**Reaching a set band gap in AlAgS2 (P3m1) by adjusting the strain along [0001] under uniaxial stress**

At which strain along [0001] under uniaxial stress does the band gap of AlAgS2 (P3m1) come to 1.709 eV, within 0.003 eV? Calculations with LDA in Elk answer this. Before these calculations, the crystal structures had been relaxed with PBEsol. Results are available for -0.75, 0, +0.75 and +1.5 %, and nowhere in between.

Starting at +1.5 % gives a value of 1.546 eV. A first run at the edge of the range gave a value that was too low. Because settings remain on one side only, 0 % is tried next. It gives 1.703 eV. The change went the right way and fell short, so the search continues to -0.75 %, where the result is 1.710 eV. With the target of 1.709 eV met within the tolerance, the search ends.